Calculations with SevenNet-l3i5 in SevenNet 0.13.0 were used to find the strain along [010] under uniaxial stress at which the volume per atom of Mg2PbTe2Se (Imm2) is 36.62 Å³, within 0.02 Å³. Only -1, 0, +1 and +2 % can be run, and nothing in between.

First run, at 0 %: 36.52 Å³. Current result: too low. Stretching a crystal usually gives it more volume, so the correction points one way, and +2 % is the next run. It gives 36.70 Å³. A straight line through the last two runs hits the target at about +1.1 %. The nearest available setting is +1 %, which gives 36.61 Å³. That is close enough to 36.62 Å³ to be within the tolerance, so no further runs are needed.